Pressure as a control on the density of Sc2AlGaO6 (Cm)

For Sc2AlGaO6 (Cm), the question is which pressure yields a density of 4.267 g/cm³ within 0.020 g/cm³. Calculations with MACE-MPA-0, carried out in MACE 0.3.16, provide the answer. Calculations are available only at the following settings: 0, 4, 8 and 12 GPa.

A first calculation at 0 GPa gives a value of 4.144 g/cm³.

The current value is too low, and the physics offers a clear guide here: pressure raises the density. Following this, the search turns to 4 GPa, where the value is 4.254 g/cm³.

The value falls within the tolerance, and the search stops here, having used two runs.